Ga3As2P (P3m1): setting the minimum direct gap by means of the shear strain between [1-100] and [0001]

The question is at which shear strain between [1-100] and [0001] the minimum direct gap of Ga3As2P (P3m1) reaches 1.56 eV, within 0.01 eV. Calculations with HSE06@PBE in GPAW provide the answer. The underlying structures are those obtained from an earlier relaxation with PBEsol. Calculations are available only at 0, +1.12, +2.25 and +3.38 %, so the search is confined to these settings.

At +1.12 %, the initial run yields 1.60 eV. The result lies above the target. To find out which way to go, a further run at +2.25 % was performed, which gives 1.56 eV. This lies within the tolerance, and the search ended there.